The question was which of 12 crystals that contain cobalt had a net spin moment per atom of 0.32 μB, within 0.06 μB. The net spin moment per atom was calculated for one candidate at a time with r2SCAN in VASP 6.6.1.

The following table lists the density of states near the Fermi level of every candidate, as obtained in earlier calculations.

| candidate | structure | DOS within 0.2 eV of the Fermi level (states/eV per atom) |
|---|---|---|
| CoCu5 | P4/mmm | 0.39 |
| Al2CoAg | P4/mmm | 0.23 |
| CoNi3Cu4 | R3m | 0.72 |
| AlCoCu | half-Heusler | 1.22 |
| CoRh | CsCl type | 0.66 |
| CoPt | NiAs type | 0.91 |
| InCo2 | P6_3/mmc | 0.92 |
| La2TiCoO6 | Fm-3m | 0.47 |
| Al2CoRh | P4/mmm | 0.25 |
| Co5Pd | P-3m1 | 0.78 |
| CoNi3 | P6_3/mmc | 1.27 |
| ScFeCo | Imma | 0.52 |

Among crystals that contain cobalt, a higher density of states near the Fermi level had mostly gone with a larger net spin moment per atom in earlier results. The choice was guided by this.

1. CoNi3 was calculated first. Its net spin moment per atom was 1.02 μB.
2. Too high. The search moved to a lower density of states near the Fermi level and chose Co5Pd, at 0.78 states/eV per atom, which gave 1.61 μB.
3. The result for Co5Pd moved away from the target, against the rule of thumb, so the density of states near the Fermi level was not all that counted. Since the value exceeded the target, the next candidate was Al2CoAg, with a lower density of states near the Fermi level of 0.23 states/eV per atom. Its result was 0.15 μB.
4. From the last two results, a straight line gave a density of states near the Fermi level of about 0.29 states/eV per atom for the target. Al2CoRh, at 0.25 states/eV per atom, was the nearest remaining crystal and gave 0.09 μB.
5. Al2CoRh went against the expected trend, moving away from the target, which showed that more than the density of states near the Fermi level mattered. A candidate with a higher density of states near the Fermi level was needed because the result was too low. CoCu5, with 0.39 states/eV per atom, gave 0.30 μB.

The search ended here, since this was the crystal that had been sought.